# Tuning the minimum direct gap of Si2GeSnO8 (Pm) through the biaxial strain in the (010) plane

This search seeks the biaxial strain in the (010) plane for which the minimum direct gap of Si2GeSnO8 (Pm) equals 3.763 eV within 0.030 eV. All runs are G0W0@PBE calculations in VASP 6.6.1. The structures were not relaxed with the method used here but with PBE. Only the settings -2, -1, 0, +1 and +2 % are available for calculation.

The search starts at -2 %, which gives 4.409 eV.

At the starting setting, which lies at one end of the range, the value came out too high. All remaining candidates lie on one side of this setting. Of these, 0 % was run next. Its result is 4.049 eV.

From a straight line through the last two results, the target lies at about +1.6 %. The next run is at +2 % and gives 3.751 eV.

The deviation from 3.763 eV is within the tolerance. In total, the search took three runs.

The following table gives every run described above, in the order of execution.

```
strain (%),minimum direct gap (eV)
-2,4.409
0,4.049
2,3.751
```